**Search among films that contain gallium for a target band gap**

Which of 12 films that contain gallium has a band gap of 1.998 eV, within 0.080 eV? The search answers this by calculating one candidate at a time with PBEsol in the unnamed plane-wave code. For each candidate, the mean nearest-neighbour distance is already known from previous calculations. The table collects these values.

<table>
<tr><th>candidate</th><th>crystal structure</th><th>film</th><th>mean nearest-neighbour distance (Å)</th></tr>
<tr><td>ZnGaAgSe3(010)</td><td>Cm</td><td>4.0 Å</td><td>2.38</td></tr>
<tr><td>Al5GaN6(10-10)</td><td>P31m</td><td>14.1 Å</td><td>1.86</td></tr>
<tr><td>GaInO3(100)</td><td>C2/m</td><td>6.4 Å</td><td>1.91</td></tr>
<tr><td>CaAlGa(10-10)</td><td>–</td><td>8 Å, Al at the surface</td><td>2.81</td></tr>
<tr><td>Al2Ga3Sb4As(100)</td><td>Imm2</td><td>4.3 Å</td><td>2.55</td></tr>
<tr><td>AlGaAsN(11-20)</td><td>P3m1</td><td>5.3 Å</td><td>2.01</td></tr>
<tr><td>ZnGa2S4(101)</td><td>I-42m</td><td>9.3 Å</td><td>2.22</td></tr>
<tr><td>AlGa2N3(100)</td><td>Imm2</td><td>4.7 Å</td><td>1.85</td></tr>
<tr><td>Al2Ga3SbP4(11-20)</td><td>R3m</td><td>3.9 Å</td><td>2.32</td></tr>
<tr><td>GaAlN2(100)</td><td>P-4m2</td><td>4.7 Å</td><td>1.85</td></tr>
<tr><td>GaSb(11-20)</td><td>wurtzite</td><td>10.8 Å</td><td>2.63</td></tr>
<tr><td>EuAl2GaAs(11-20)</td><td>P3m1</td><td>6.3 Å</td><td>2.64</td></tr>
</table>

Among films that contain gallium, a larger mean nearest-neighbour distance mostly goes with a smaller band gap. The search uses this to pick candidates.

The first run is for Al2Ga3SbP4(11-20). It gives 1.754 eV.

The result is too low. So the search turns to a smaller mean nearest-neighbour distance. The choice is ZnGa2S4(101), at 2.22 Å. Its result is 2.057 eV.

The target of 1.998 eV is reached within the tolerance. This crystal is the answer, found after two runs.